## Tuning the minimum direct gap of CaMgC2O6 (R-3) through the strain along [11-20] under uniaxial stress

The aim of this part of the work was to locate the strain along [11-20] under uniaxial stress for which the minimum direct gap of CaMgC2O6 (R-3) equals 9.868 eV within a tolerance of 0.002 eV. The calculations were carried out with evGW0@r2SCAN in VASP 6.6.1. The geometries underlying these results were relaxed with r2SCAN in a preceding step. Since runs are possible only at -0.8, 0, +0.8 and +1.6 %, the answer is restricted to these values.

At 0 %, the initial run gives 9.863 eV. The result lies below the target. Because one run alone does not indicate the direction of change, we carried out a second calculation at +0.8 %, which yields 9.831 eV. The previous step took the value further from the target, and the next calculation was therefore made at -0.8 %, on the other side. It yields 9.872 eV. No available setting reached the target of 9.868 eV within the tolerance. Although it lies between the results for the adjacent settings -0.8 % and 0 %, both miss it, with -0.8 % coming closest at 9.872 eV. A straight line between the two results would reach the target at about -0.44 %.